Search among 9 crystals of space group P-1 for a volume per atom of 27.4 Å³, within 0.5 Å³. Method: PBE in VASP 6.6.1, one candidate per run.

Candidates and their known mean atomic mass:

\begin{tabular}{lr}
\hline
candidate & mean atomic mass (u) \\
\hline
RuP4 & 45 \\
SrAs2H4O8 & 25 \\
KBa3Cr8As8 & 73 \\
Mg3Mn4Al2 & 39 \\
Pb5SeS4 & 124 \\
PdBiSb & 146 \\
Mg4MnTlCd & 67 \\
HfNF & 70 \\
MnAlO3 & 26 \\
\hline
\end{tabular}

Guide for the choice: in earlier results on crystals of space group P-1, those with a higher mean atomic mass mostly had a larger volume per atom.

The search begins with Mg4MnTlCd, which gives 21.5 Å³.

That is too low. Next comes a crystal with a higher mean atomic mass: Pb5SeS4, at 124 u. It gives 27.7 Å³.

This is the crystal that was sought. The search ends.